# Status of the search among crystals that contain selenium for a wanted bulk modulus

Among 12 crystals that contain selenium, I am looking for one with a bulk modulus of 49.00 GPa, within 1.00 GPa. I calculate the bulk modulus one candidate at a time with PET-OMAD-S in UPET. Before choosing, I collected the volume per atom of each candidate from earlier calculations, as shown in the following table.

```
candidate           volume per atom (Å³)
W2SeO9 (Cmmm)                     13.992
Sn4Se3S5 (Cm)                     24.059
Zn8Te4Se3S (I-4m2)                24.689
Cd3SnTe2Se2 (C2/m)                25.504
Pb4SeS3 (Pm-3m)                   26.430
Sc2GeSeS3 (Imm2)                  20.602
Sr4SeS3 (Pm-3m)                   27.417
Mg2Cd6Se5S3 (R3m)                 20.818
Hg5Te2Se2S (R3m)                  30.350
MgSnPb4Se6 (P2/m)                 26.732
Hg3SeS2 (Imm2)                    26.442
Zn4HgTe2Se3 (R3m)                 25.685
```

Earlier results for crystals that contain selenium show that those with a larger volume per atom mostly have a lower bulk modulus, and I used this to guide my choice. I started with Zn8Te4Se3S. Its bulk modulus comes out as 56.08 GPa. Above target, so the next candidate is Zn4HgTe2Se3, with a larger volume per atom of 25.685 Å³. It gives 52.52 GPa. From a linear estimate over the last two runs, the volume per atom should be about 26.670 Å³. The closest remaining candidate is MgSnPb4Se6 at 26.732 Å³, which gives 50.85 GPa. Drawing a straight line through the two latest results suggests a volume per atom of roughly 27.892 Å³. The closest remaining crystal is Sr4SeS3, at 27.417 Å³, which yields 48.33 GPa. This is the crystal I was looking for, so the search ends after four runs.